The goal is a density of 3.69 g/cm³ for RuO4 (C2/c), within 0.01 g/cm³. We change the biaxial strain in the (100) plane and calculate the density with r2SCAN+D3(BJ), using VASP. Only the settings -1.5, -0.75, 0, +0.75 and +1.5 % can be used for the runs.

We start at 0 %. The result is 3.77 g/cm³. The value so far is too high. Since stretching a crystal usually lowers its density, we move to +1.5 %. It gives 3.69 g/cm³. This lies within the tolerance. The search took two runs.